**Which of the crystals that contain nickel has the wanted formation energy**

The task is to find which of 8 crystals that contain nickel has a formation energy of -0.436 eV/atom, give or take 0.090 eV/atom. Each candidate is calculated in turn with PBEsol, using GPAW 26.7.0. For each of the candidates, the mean nearest-neighbour distance is known from previous calculations:

| candidate | mean nearest-neighbour distance (Å) |
|---|---|
| Ni3Pd2 (Immm) | 2.4664 |
| La2AlNiO6 (P4/mmm) | 2.0380 |
| NaVNiO4 (Cmcm) | 1.8135 |
| ZrNi6Si6 (P6/mmm) | 2.3719 |
| CsNaNiF4 (I4mm) | 2.1672 |
| TiNi2PdGe4 (Pm) | 2.4299 |
| In2Ni3Au (P6/mmm) | 2.5793 |
| AlFeCoNi (I4/mmm) | 2.4482 |

Earlier results for crystals that contain nickel show that those with a larger mean nearest-neighbour distance mostly have a higher formation energy as well. This trend guides the choice among the candidates.

1. Starting with La2AlNiO6, we find a formation energy of -2.793 eV/atom.
2. The last result lies below the target, which calls for a larger mean nearest-neighbour distance. The candidate Ni3Pd2, at 2.4664 Å, yields 0.050 eV/atom.
3. Joining the last two results with a straight line points to a mean nearest-neighbour distance near 2.3932 Å. The closest remaining candidate is ZrNi6Si6, at 2.3719 Å, which yields -0.657 eV/atom.
4. A linear estimate from the two latest results suggests a mean nearest-neighbour distance of roughly 2.4014 Å. Among those not yet tried, TiNi2PdGe4 is nearest, with 2.4299 Å. Its result is -0.333 eV/atom.

After four runs, the search comes up empty. The results point to a mean nearest-neighbour distance somewhere between 2.3719 Å and 2.4299 Å for the wanted crystal, but no remaining candidate has one there. The nearest was TiNi2PdGe4, at -0.333 eV/atom.